Lattice parameter a of ScAl3N4 (P3m1) as a function of pressure

The aim is to establish the pressure for which the lattice parameter a of ScAl3N4 (P3m1) lies within 0.004 Å of 3.213 Å. To this end, runs at several settings were made with PBEsol in CP2K. The available settings are restricted to 0, 4, 8 and 16 GPa, and no intermediate values can be computed.

The first run, at 8 GPa, gives 3.170 Å.

At this stage the result is too low. It is known that pressure usually shortens the lattice parameters, and the search therefore moves to 0 GPa, where the value is 3.211 Å. It agrees with the target of 3.213 Å within the tolerance, which concludes the search.